Target: band gap of ZnSnO2 (P4mm) equal to 1.43 eV, tolerance 0.04 eV. Variable: pressure. Method: r2SCAN+rVV10. Program: VASP. Prior to these calculations, all structures were relaxed with PBE+D3(BJ). Runs are available only at the following settings: 0, 1, 2 and 4 GPa.

Run 1, at 0 GPa: 1.65 eV. First run: boundary setting, value too high. Consequently only one direction is open. The next run, with 2 GPa, returns 1.23 eV. From a linear estimate the target lies at about 1.0 GPa. At 1 GPa, the nearest available setting, the value is 1.41 eV. The search is terminated: the tolerance is satisfied after three runs.